# Density as a selection criterion within crystals of space group P4/mmm that contain hydrogen

The aim is to find, among 13 crystals of space group P4/mmm that contain hydrogen, a crystal whose density is 12.7 g/cm³ to within 0.4 g/cm³. The density was computed with PBE in VASP 6.6.1, one candidate at a time.

The table below lists the mean atomic mass of each candidate, which is already known.

```json
[
  {"candidate": "BaTaH5", "mean atomic mass (u)": 46},
  {"candidate": "Li2H", "mean atomic mass (u)": 5},
  {"candidate": "HgSbH4", "mean atomic mass (u)": 54},
  {"candidate": "NbSnH2", "mean atomic mass (u)": 53},
  {"candidate": "MgWH5", "mean atomic mass (u)": 30},
  {"candidate": "PrIrH2", "mean atomic mass (u)": 84},
  {"candidate": "SnH5", "mean atomic mass (u)": 21},
  {"candidate": "Ta2H", "mean atomic mass (u)": 121},
  {"candidate": "BaTlH5", "mean atomic mass (u)": 50},
  {"candidate": "LaTl3H6", "mean atomic mass (u)": 76},
  {"candidate": "Fe4Ni4H", "mean atomic mass (u)": 51},
  {"candidate": "CdH2", "mean atomic mass (u)": 38},
  {"candidate": "ZrH4", "mean atomic mass (u)": 19}
]
```

The choice is guided by earlier results for crystals of space group P4/mmm that contain hydrogen: those with a higher mean atomic mass mostly also have a higher density.

1. For the first candidate, Ta2H, the calculation yields a density of 14.3 g/cm³.
2. The value lies above the target. A crystal with a lower mean atomic mass is therefore next: LaTl3H6, whose mean atomic mass is 76 u. It gives 7.3 g/cm³.
3. Too low a value calls for a higher mean atomic mass. The next candidate is PrIrH2, at 84 u, and it gives 12.8 g/cm³.

The search is complete: this is the crystal being looked for.